## Finding the share of Ag replaced by K that gives AgBr (rock salt) the wanted Poisson's ratio

Using PBEsol in Quantum ESPRESSO 7.5, we look for the share of Ag replaced by K at which AgBr (rock salt) has a Poisson's ratio of 0.31, give or take 0.01. The settings we can compute are limited to 0, 25, 75 and 100 %.

To begin with, we calculate at 100 % and get 0.28.

A first run at the outermost setting gave a value that was too low. The only way to go from there is toward the other end, so we tried 25 % next and got 0.37.

From a straight line through the two latest points, the target should lie near 75 %. At 75 %, the nearest available setting, we get 0.31.

This is close enough to the target of 0.31, and the search ends after three runs.

For reference, here are all the runs described above, in the order we made them.

```
share replaced (%),Poisson's ratio
100,0.28
25,0.37
75,0.31
```